At what strain along [010] under uniaxial stress does TaNb2Al7Co2 (Cm) reach a uniaxial stress of 4.3 GPa, to within 0.5 GPa? Calculations with r2SCAN in VASP can settle this. You can't pick an arbitrary value here. Runs are possible only at -1.5, -0.75, +0.75 and +1.5 %.

Starting at -0.75 %, the run gives -2.3 GPa.

At this point the result is too low. The physics helps here: more stretching needs more tensile stress. So +1.5 % is the sensible next step, and it returns 4.2 GPa. That is within the tolerance, so the search stops here.